Runs with LDA in SIESTA are used to find the pressure at which In2Ag2Si (Cm) reaches a lattice parameter a of 9.1644 Å. A deviation of up to 0.0100 Å is accepted. Calculations can be done for 0, 4, 8 and 16 GPa and for no other setting.

The search begins with a run at 0 GPa, which gives 9.4066 Å.

So far the result is too high. Since pressure usually shortens the lattice parameters, the next run uses 8 GPa. The result is 9.3069 Å.

A linear estimate from the last two runs points to about 19.4 GPa. We run at 16 GPa, the closest setting available. The result is 9.1683 Å.

This is close enough to the target of 9.1644 Å. The search is complete.